Adjustment of biaxial strain in the (110) plane to reach the required minimum direct gap of LiZnN (half-Heusler)

The task was to find the biaxial strain in the (110) plane at which the minimum direct gap of LiZnN (half-Heusler) reached 1.328 eV, within 0.010 eV. This was determined with G0W0@PBE calculations in VASP. All calculations used structures previously relaxed at the PBEsol level. Runs were restricted to -0.8, 0, +0.8 and +1.6 %.

At 0 %, the initial run yielded 1.431 eV. The first value was above the target. A probe at +0.8 % was made next and yielded 1.329 eV. This satisfied the target value, 1.328 eV, within the tolerance. The search was stopped after two runs.